We are looking for a crystal among 8 crystals that contain germanium whose density of states near the Fermi level is 0.43 states/eV per atom to within 0.01 states/eV per atom. The density of states near the Fermi level is calculated for one candidate after another, using MS2 in VASP. Keep in mind that a different method, rev-vdW-DF2, was used to relax the crystal structures before these calculations were done.

The mean atomic mass is already known for every candidate and is listed in the table below.

| candidate | mean atomic mass (u) |
|---|---|
| HfSi4Ge4C (R3m) | 59.34 |
| NbSi4Ge4C (R3m) | 50.78 |
| GaGe2SbTe5 (P3m1) | 108.30 |
| GePb5C4 (R3m) | 115.67 |
| GaGe2BiTe5 (R3m) | 118.00 |
| Si4Ge4PbC (R3m) | 62.21 |
| ZrSi4Ge4C (R3m) | 50.61 |
| GaInGe2Te5 (R3m) | 107.53 |

Among crystals that contain germanium, earlier results show that the density of states near the Fermi level is mostly lower when the mean atomic mass is higher. This guided which candidate we tried.

We begin the search with Si4Ge4PbC and obtain a density of states near the Fermi level of 0.23 states/eV per atom. This is too low, so we next take a crystal with a lower mean atomic mass: ZrSi4Ge4C, whose mean atomic mass is 50.61 u. It gives 0.43 states/eV per atom. That matches the target of 0.43 states/eV per atom, and so this crystal is the one sought. The search took two runs in total.